The aim is to find, among 8 crystals of space group R-3m, one with a Young's modulus of 234.7 GPa ± 10.0 GPa. Candidates are calculated one by one with PET-OMAD-S in UPET.

The table below lists the mean nearest-neighbour distance of each candidate from earlier calculations.

<table>
<tr><th>candidate</th><th>mean nearest-neighbour distance (Å)</th></tr>
<tr><td>TiTaC2</td><td>2.1772</td></tr>
<tr><td>Zr5CN4</td><td>2.2773</td></tr>
<tr><td>Y2ScGaN4</td><td>2.2763</td></tr>
<tr><td>TiAl2B6</td><td>1.9391</td></tr>
<tr><td>La2PN</td><td>2.7524</td></tr>
<tr><td>AlMoN2</td><td>2.0395</td></tr>
<tr><td>Zr5Al2C3</td><td>2.4226</td></tr>
<tr><td>Ge4SeS3</td><td>2.6871</td></tr>
</table>

For crystals of space group R-3m, a larger mean nearest-neighbour distance mostly goes with a lower Young's modulus. The choice of candidate follows this.

We start with AlMoN2, which gives 546.9 GPa. The result exceeds the target. We move to Ge4SeS3, with a larger mean nearest-neighbour distance of 2.6871 Å, and get 93.2 GPa. A linear estimate from the last two results gives a mean nearest-neighbour distance of about 2.4851 Å. The closest remaining candidate is Zr5Al2C3 (2.4226 Å), which gives 205.5 GPa. Drawing a straight line through the last two results gives a mean nearest-neighbour distance near 2.3538 Å. Next is Zr5CN4, with 2.2773 Å. It gives 348.1 GPa. Result: none found. The search rule and the data collected place the mean nearest-neighbour distance of the wanted crystal between 2.2773 Å and 2.4226 Å. Every candidate not yet tried lies outside this range. The closest value was Zr5Al2C3's, at 205.5 GPa.